Which of 11 crystals that contain cobalt has a density of 6.14 g/cm³, within 0.30 g/cm³? To find out, I calculated the density with PBE in VASP for one candidate after another. Here are the candidates with their mean atomic mass, which I had before the search.

| candidate | structure | mean atomic mass (u) |
|---|---|---|
| AlCo | P6/mmm | 42.96 |
| Be2CoO3 | P6/mmm | 20.83 |
| CoSi | P2_13 | 43.51 |
| CoC | zinc blende | 35.47 |
| CoBi | rock salt | 133.96 |
| TiCo2 | P6/mmm | 55.24 |
| CoRu4 | P6_3/mmc | 92.64 |
| CoSi4 | P6/mmm | 34.25 |
| GaCo | Fd-3m | 64.33 |
| Fe3Co2 | P6_3/mmc | 57.08 |
| CoO | R3m | 37.47 |

In my earlier results for crystals that contain cobalt, those with a higher mean atomic mass mostly also have a higher density. I used this to guide the choice, but only within crystals that contain cobalt. I started with CoRu4, whose density came out as 11.56 g/cm³. Too high. I picked CoSi4 next, with a lower mean atomic mass of 34.25 u, and obtained 3.84 g/cm³. Following a straight line through the last two results leads to a mean atomic mass of about 51.65 u. I ran TiCo2, the nearest remaining candidate at 55.24 u, and obtained 7.34 g/cm³. A straight line through the last two results puts the target at a mean atomic mass of about 48.04 u. Of the candidates left, CoSi comes nearest with 43.51 u, and it gave 6.65 g/cm³. The last two results place the target at a mean atomic mass of about 34.84 u on a straight line. Nearest among the remaining crystals is CoC (35.47 u), which gave 6.07 g/cm³. That matches the target of 6.14 g/cm³ within the tolerance, which makes this crystal the one sought. The search took five runs.